Question: which of these 14 crystals of space group C2/m reaches a Debye temperature of 202.15 K, within 20.00 K? We answer it with PET-OMAD-S in UPET, one candidate per run.

Below is the mean atomic mass of each candidate. These values are already known.

| candidate | mean atomic mass (u) |
|---|---|
| NbAsP | 66.3 |
| TiNb2Al9 | 39.7 |
| Zr4ZnPt | 104.2 |
| Y2Sc2AlN5 | 36.5 |
| TiVB2 | 30.1 |
| Zr3MoC4 | 52.2 |
| La2Al2Au6SiSn | 138.4 |
| NaLi2Rh3O6 | 36.8 |
| InCuTe2 | 108.4 |
| CaMg2C3N6 | 17.4 |
| Li3In2CoO6 | 33.8 |
| Sc4GaInN6 | 37.4 |
| AlNi | 42.8 |
| Y2Ge2O7 | 39.6 |

Among crystals of space group C2/m, the Debye temperature is mostly lower where the mean atomic mass is higher. This is known from earlier results. We choose candidates with it in mind. We start with CaMg2C3N6. Its Debye temperature comes out as 502.51 K. The value is above the target. So the next crystal should have a higher mean atomic mass. NbAsP has 66.3 u, and it gives 469.80 K. This is too high. So we pick a crystal with a higher mean atomic mass: InCuTe2, with 108.4 u. It gives 210.16 K. This value is close enough to 202.15 K. We have found our crystal.